We look for the pressure that brings the density of Li4NbO4 (I4/m) to 3.732 g/cm³ (tolerance 0.030 g/cm³), calculating with PET-OMAD-S in UPET. Runs are restricted to 0, 4, 8, 12 and 16 GPa, and no other settings can be requested.

At 0 GPa, the calculation gives 3.225 g/cm³. The current result is too low, and pressure raises the density. The search therefore moves to 8 GPa and obtains 3.516 g/cm³. The last step went the right way but not far enough, so the next run is at 12 GPa. It gives 3.637 g/cm³. From a linear estimate the target lies at about 15.1 GPa. Running at the nearest setting, 16 GPa, yields 3.747 g/cm³. This meets the target of 3.732 g/cm³ within tolerance, and the search ends after four runs in total.

All runs from this page are collected below in the order they were carried out.

| pressure (GPa) | density (g/cm³) |
|---|---|
| 0 | 3.225 |
| 8 | 3.516 |
| 12 | 3.637 |
| 16 | 3.747 |